At which strain along [100] under uniaxial stress does the maximum zone-centre phonon frequency without LO shift of Al2SbP (P-4m2) come to 394.9 cm⁻¹, within 0.7 cm⁻¹? PBE+D3 calculations in VASP 6.6.1 were used to find out. The available runs covered -2.4, -1.2, 0, +1.2 and +2.4 %, and nothing in between or beyond.

The search started at 0 %, which gave 381.1 cm⁻¹.
The result fell short of the target, and a single run did not show which way to go. A second run at -2.4 % gave 394.7 cm⁻¹.
The result met the target of 394.9 cm⁻¹ within the tolerance, so no further runs were made.